Using PBE in the unnamed plane-wave code, I calculate the elastic constant C12 of 11 crystals that contain gallium one at a time until one gives 24 GPa within 4 GPa. From earlier calculations, I already have the formation energy for every candidate:

```
candidate           formation energy (eV/atom)
GaIn4Sb5 (I-4m2)                       -0.1145
ScAl3Ga2N6 (P3m1)                      -1.0579
AlGa2In2P5 (I-4m2)                     -0.3734
Ga4SbAsP2 (R3m)                        -0.2844
Ga2CO (P3m1)                           -0.4573
Al2Ga2AsN3 (R3m)                       -0.5197
ScGaAu2S4 (P-3m1)                      -0.8095
GaIn4As5 (I-4m2)                       -0.2482
Ga7Sb3P4 (R3)                          -0.2719
AlGaInAs3 (P3m1)                       -0.3352
GaIn2Sb2N (P3m1)                        0.2065
```

Earlier results for crystals that contain gallium show that those with a higher formation energy mostly have a lower elastic constant C12. I used this to choose among the candidates.

Starting with ScAl3Ga2N6, I obtain an elastic constant C12 of 112 GPa.

That is too high, so I take a crystal with a higher formation energy next: GaIn4As5, with -0.2482 eV/atom. It gives 21 GPa.

GaIn4As5 meets the target with 21 GPa, after two runs.